Biaxial strain in the (001) plane as a means to set the density of BaHg (CsCl type)

This search seeks the biaxial strain in the (001) plane at which the density of BaHg (CsCl type) equals 7.50 g/cm³ within 0.02 g/cm³, computed with PBE in VASP 6.6.1. Calculations are available only at -1, 0, +1 and +2 %.

At -1 %, the result is 7.71 g/cm³. The value is too high. Since stretching a crystal usually lowers its density, the next setting is +1 %, which gives 7.50 g/cm³. The result lies within tolerance, so the search stops after two runs.